Runs with PET-MAD-S 1.6+D3(BJ) in UPET 0.3.1 were used to locate the biaxial strain in the (001) plane at which the mean nearest-neighbour distance of BaSnO3 (cubic perovskite) equals 2.214 Å to within 0.002 Å. The set of possible settings is fixed: -3, -2, -1 and 0 %.

I started at 0 %, which gives 2.230 Å.

So far the value is too high. The next setting follows from the fact that stretching a crystal usually moves its atoms apart, which points to -1 %. Its result is 2.214 Å.

That is within the tolerance, so the search stops here.